# Finding the pressure that gives Cd2Ag4GeSnS8 (Pm) a chosen minimum direct gap

The aim is to find the pressure at which Cd2Ag4GeSnS8 (Pm) has a minimum direct gap of 0.899 eV, within 0.007 eV. Method: SCAN in VASP. Structures had been relaxed with r2SCAN before these calculations. Calculations can be done at 0, 1.5, 3 and 4.5 GPa and at no other setting.

A run at 0 GPa yields 0.805 eV. Starting at the extreme setting left a value that is too low. Every remaining setting lies on one side. The next run uses 1.5 GPa and gives 0.850 eV. A straight line through the last two runs reaches the target at about 3.1 GPa. The nearest available setting is 3 GPa, which gives 0.900 eV. Close enough to the target. Search finished after three runs.

Below are the runs in sequence, as described above.

```
pressure (GPa)	minimum direct gap (eV)
0	0.805
1.5	0.850
3	0.900
```